Calculations with PBEsol, run in VASP, are used to find the shear strain between [100] and [010] that gives Pt10Si2SnPb (Pmmm) a mean nearest-neighbour distance of 2.5350 Å within 0.0010 Å. Runs may be made at 0, +1.8, +3.6 and +5.4 %. No other settings are possible.

At 0 %, the first calculation yields 2.5406 Å. The first value, obtained at the extreme setting, exceeds the target. Only one side is left open, and the next run, with +1.8 %, gives 2.5348 Å. Since this is within the tolerance, the search is closed, having taken two runs in total.